At which biaxial strain in the (001) plane the mean nearest-neighbour distance of CdHgSeS (Pmm2) reaches 2.638 Å, within 0.001 Å, is determined below by a series of PET-OMat-S calculations in UPET. The available runs are restricted to the settings 0, +1.2, +2.4 and +3.6 %.

The initial run is made at 0 % and gives 2.616 Å. It is known that stretching a crystal usually moves its atoms apart. With the present value too low, the appropriate next setting is +1.2 %, and it gives 2.623 Å. Drawing a straight line through the two most recent results gives about +3.8 % for the target. The run at +3.6 %, the nearest available setting, gives 2.638 Å. This lies within the tolerance, and the search is complete after three runs.